**Tuning the density of AlCuTe2 (I-42d) by strain along [110] under uniaxial stress**

We searched for the strain along [110] under uniaxial stress that brings the density of AlCuTe2 (I-42d) to 5.08 g/cm³ within 0.01 g/cm³, calculating each setting with SevenNet-l3i5 in SevenNet. Calculations are available only at -2.4, -1.2, 0, +1.2 and +2.4 %, so the answer is limited to these settings.

The first run, at 0 %, gives 5.13 g/cm³. It is known that stretching a crystal usually lowers its density. As the value so far is too high, the search turned to +1.2 %, where the result was 5.11 g/cm³.

A straight line through the last two runs reaches the target at about +3.0 %. The nearest available setting is +2.4 %, which gives 5.08 g/cm³. This lies within the tolerance around the target of 5.08 g/cm³, so the search ends after three runs.